We look for a crystal with a minimum direct gap of 2.33 eV, within 0.09 eV. There are 10 crystals that contain zinc to choose from. Each candidate is calculated on its own, with HSE03 in VASP. The crystal structures were relaxed beforehand with another method, PBEsol. Below is the mean atomic mass of each candidate. These values are already known.

| candidate | structure | mean atomic mass (u) |
|---|---|---|
| ZnGeAs2 | I-42d | 71.96 |
| TiZnGaIr | F-43m | 93.80 |
| Zn5TeSe2S2 | Imm2 | 67.66 |
| MgZnHgTe3 | Imm2 | 112.18 |
| ZnSnPbCl6 | P312 | 67.11 |
| ZnS | zinc blende | 48.72 |
| Zn2CdS3 | I-4m2 | 56.56 |
| MgZn3O4 | P3m1 | 35.56 |
| Mg5ZnO6 | P-3m1 | 23.57 |
| Zn2SeS | P-4m2 | 60.45 |

We use a trend from earlier results. In crystals that contain zinc, a higher mean atomic mass usually comes with a smaller minimum direct gap. First we calculate MgZn3O4. Its minimum direct gap is 2.66 eV. This is too high. So we pick a crystal with a higher mean atomic mass: ZnS, with 48.72 u. It gives 3.24 eV. Against the rule of thumb, ZnS moves us away from the target. The mean atomic mass is clearly not all that counts. The search continues. To bring the value down, we pick a crystal whose mean atomic mass is higher: Zn5TeSe2S2, at 67.66 u. The result is 1.98 eV. A straight line through the last two results puts the target at a mean atomic mass of about 62.40 u. Of the crystals left, Zn2SeS comes nearest, with 60.45 u. It gives 2.62 eV. A straight line through the last two results reaches the target at a mean atomic mass of about 63.72 u. The nearest remaining candidate is ZnSnPbCl6, with 67.11 u. We get 2.28 eV. So this crystal is the one we wanted. We stop.